The search covered 10 crystals that contain arsenic, and the aim was a net spin moment per atom of 0.45 μB, within 0.04 μB. The net spin moment per atom was obtained for each candidate in turn with PBE+U in VASP.

Values of the volume per atom, known for each candidate from earlier work, are given in the table below.

| candidate | volume per atom (Å³) |
|---|---|
| Gd3Pd20As6 (Fm-3m) | 17.2 |
| NaCoAsO4 (R-3) | 14.2 |
| Eu2Mn3Cu9As7 (Pm) | 16.4 |
| FeCoAs2O8 (C2) | 9.8 |
| GdRh2As2 (P4/nmm) | 18.1 |
| GdPd3As2 (C2/m) | 18.3 |
| LiMnAs2O7 (C2) | 12.3 |
| Sr3Eu2Sn2As6 (Pbam) | 29.4 |
| Na4Eu2GeAs4 (Cc) | 27.3 |
| SrV2As2O10 (Fdd2) | 13.0 |

Previous results had indicated that, among crystals that contain arsenic, a larger volume per atom usually meant a larger net spin moment per atom, and candidates were chosen with this in view.

For SrV2As2O10, the first candidate, the net spin moment per atom was 0.13 μB. The result fell short of the target, and a candidate with a larger volume per atom was chosen, GdRh2As2 at 18.1 Å³. This gave 1.43 μB. A straight line through the last two results put the target at a volume per atom of about 14.3 Å³. Of the candidates left, NaCoAsO4 came nearest, at 14.2 Å³, and it gave 0.43 μB. This crystal matched the target, and the search was complete after three runs.